# Pressure and the lattice parameter c of NbO2 (I4_1/a)

We seek the pressure at which NbO2 (I4_1/a) has a lattice parameter c of 5.9519 Å, within 0.0020 Å. The answer comes from r2SCAN calculations in the unnamed code. The available settings are 0, 1.5, 3 and 6 GPa. No others can be used.

We start at 1.5 GPa. The result is 5.9793 Å. A value that is too high calls for a change of setting. Since pressure usually shortens the lattice parameters, the change went toward 3 GPa. This gave 5.9695 Å. A linear estimate from the last two runs points to about 5.7 GPa. We run the closest setting, 6 GPa, and get 5.9511 Å. This is close enough to the target of 5.9519 Å. The search stops here.

The table shows the full set of runs in their original order.

```
pressure (GPa)   c (Å)
1.5             5.9793
3               5.9695
6               5.9511
```